Searching among crystals of four elements for a wanted band gap

Our goal is a band gap of 5.910 eV, within 0.200 eV, and the candidates are 11 crystals of four elements. Each is calculated separately with MS2 using GPAW. It should be kept in mind that the geometries come from a prior relaxation with r2SCAN.

For each candidate, the mean atomic mass is known in advance, as shown in the following table.

```
candidate            mean atomic mass (u)
Rb4B4Se5S7 (P1)                     50.22
LaLuSc2O6 (P-3m1)                   49.98
Ta2W2Si7Ge (Imm2)                   83.23
K3Mg2CdF9 (P-3m1)                   29.95
CsYHgS3 (Cmcm)                      86.43
LuScTa2O8 (Cm)                      59.15
KInP2S7 (C2)                        40.03
BaSrNb2O6 (P4/mmm)                  50.68
BaCaPd4As4 (I4/mmm)                 90.28
Mg2GeSnO6 (Cc)                      33.59
SrGe2PbO6 (Fm-3m)                   53.61
```

The choice of candidates is guided by what earlier results show for crystals of four elements, namely that those with a higher mean atomic mass mostly have a smaller band gap.

1. The first candidate is KInP2S7, and its band gap comes out as 2.650 eV.
2. That result is too low, so a crystal with a lower mean atomic mass comes next: K3Mg2CdF9, whose mean atomic mass is 29.95 u. It gives 5.831 eV.

This is within the tolerance around the target of 5.910 eV, so the crystal sought has been found.